# Finding a crystal with a given defect formation energy among point defects in crystals that contain indium

Here is a search problem. Which of these 11 point defects in crystals that contain indium has a defect formation energy of 1.225 eV to within 0.070 eV? We answer it with UPET 0.3.1 at the PET-OMAD-S level, one candidate after another. Earlier calculations give the maximum shift of a host atom for each candidate, as listed here.

```
candidate    crystal structure                                                       defect  max. shift of a host atom (Å)
InAuPd3Sn                 P3m1                                 In vacancy, cell of 35 atoms                           0.49
Al3InHg2Se8                 C2                   Se vacancy (site 1 of 4), cell of 27 atoms                           1.45
Ga5In3As8                 Amm2                   Ga vacancy (site 1 of 3), cell of 31 atoms                           0.45
Ga4InSb5                   R3m            Ga-on-Sb antisite (site 3 of 5), cell of 30 atoms                           0.19
In3SbAs2                 I-4m2                            As interstitial, cell of 31 atoms                           0.98
In4Sb3P                  P-4m2   Sb-on-In antisite (next to 2 P and 2 Sb), cell of 32 atoms                           0.09
Ga2InSbAs2                P3m1  In-on-As antisite (next to 1 Ga and 3 In), cell of 24 atoms                           0.27
AlIn2N3                   Imm2                             H interstitial, cell of 31 atoms                           0.14
InBP2                      R3m              B-on-P antisite (3-fold site), cell of 28 atoms                           0.38
AlInSbP                    R3m                          Al-on-In antisite, cell of 28 atoms                           0.14
GaInTe2                 P4/mmm                                 Ga vacancy, cell of 31 atoms                           0.13
```

To choose the next candidate, we use a trend from earlier results for point defects in crystals that contain indium: where the maximum shift of a host atom is larger, the defect formation energy is mostly higher too.

1. As a first try we take the H interstitial in AlIn2N3. The calculated defect formation energy is 0.571 eV.
2. Since the result is too low, the Ga vacancy in Ga5In3As8 comes next. Its maximum shift of a host atom of 0.45 Å is larger. The calculation gives 2.879 eV.
3. Too high a result points to a smaller maximum shift of a host atom, and the Ga-on-Sb antisite in Ga4InSb5, at 0.19 Å, is calculated next, yielding 1.216 eV.

That matches the target of 1.225 eV, so the search ends with this crystal.